## Finding the biaxial strain in the (001) plane at which Na2CaOF2 (P4/mmm) reaches a target volume per atom

The volume per atom of Na2CaOF2 (P4/mmm) depends on the biaxial strain in the (001) plane. Using PBEsol in VASP, we search for the setting that brings it to 16.531 Å³, within 0.030 Å³. Calculations can be carried out only at the following settings: -1, -0.5, 0, +0.5 and +1 %.

Starting at 0 %, the value comes out as 16.392 Å³. It is known that stretching a crystal usually gives it more volume. With the present value too low, the search therefore continues with +0.5 %, and the result is 16.528 Å³. The result falls within the tolerance, and the search stops after two runs.